**Search over pressure for a wanted lattice parameter a of CuI (zinc blende)**

Calculations with PBEsol in VASP were used to find the pressure at which CuI (zinc blende) has a lattice parameter a of 5.920 Å, within 0.004 Å. Runs can only be carried out at the following settings: 0, 0.5, 1 and 2 GPa.

The first run, at 1 GPa, gave 5.905 Å.

The run so far gave a value that is too low, and pressure usually shortens the lattice parameters. This points towards 0.5 GPa, which was run next and gave 5.923 Å.

This agrees with the target of 5.920 Å within the tolerance. In total, two runs were made.

Exactly 5.920 Å would be obtained at about 0.583 GPa, as estimated by interpolation between the runs.